The question addressed is which of 11 crystals that contain cadmium reaches a maximum zone-centre phonon frequency without LO shift of 109.29 cm⁻¹, within 20.00 cm⁻¹. The maximum zone-centre phonon frequency without LO shift is obtained candidate by candidate from SevenNet-0 calculations in SevenNet. The table below lists the volume per atom of the candidates, taken from earlier calculations.

| candidate | structure | volume per atom (Å³) |
|---|---|---|
| CdCu2GeO4 | I4mm | 12.22 |
| Ti2MnCdO6 | R3 | 11.73 |
| CdW2SnO8 | P2 | 14.04 |
| Cd7HgTe2S6 | P3m1 | 28.66 |
| Sc2Al3InCd3O12 | Cm | 12.39 |
| CdNiAu3Se4 | P-43m | 25.88 |
| Ba4ZnCdSn2 | R-3m | 37.99 |
| Mg2Zn3Cd2O7 | R3m | 13.61 |
| Zn3CdHgS5 | R3m | 22.66 |
| Cd6Te3SeS2 | P31m | 31.75 |
| MnCdSe2 | I4_1/amd | 21.95 |

Earlier results for crystals that contain cadmium show that those with a larger volume per atom mostly have a lower maximum zone-centre phonon frequency without LO shift. This guides the choice of candidates.

Starting with Ti2MnCdO6, one obtains a maximum zone-centre phonon frequency without LO shift of 645.45 cm⁻¹.

Since the result is too high, the search moves to a larger volume per atom. The candidate Cd7HgTe2S6, whose volume per atom is 28.66 Å³, gives 269.10 cm⁻¹.

A straight line through the last two results puts the target at a volume per atom of about 35.85 Å³. Of the remaining candidates, Ba4ZnCdSn2 comes closest, at 37.99 Å³, and gives 61.99 cm⁻¹.

The value is below the target. A smaller volume per atom is therefore sought, and Cd6Te3SeS2 (31.75 Å³) is calculated next, giving 230.61 cm⁻¹.

On the basis of the results so far and the rule that guided the search, the wanted crystal should have a volume per atom between 31.75 Å³ and 37.99 Å³. None of the remaining untried candidates lies in that range, so the search ends here without a match. The closest result was that of Ba4ZnCdSn2, with 61.99 cm⁻¹.